**Li3Al2 (R-3m): volume per atom against biaxial strain in the (0001) plane**

Target: a volume per atom of 15.89 Å³ for Li3Al2 (R-3m), within 0.05 Å³. The biaxial strain in the (0001) plane is varied in PBEsol runs with VASP. Runs are possible only at 0, +1, +2 and +3 %.

A first run at +1 % yields 16.18 Å³. Stretching a crystal usually gives it more volume. With the current value too high, the next setting is 0 %, which yields 15.87 Å³.

The result is within tolerance, which ends the search after two runs. Exactly 15.89 Å³ would lie at about +0.06 %, interpolated between runs.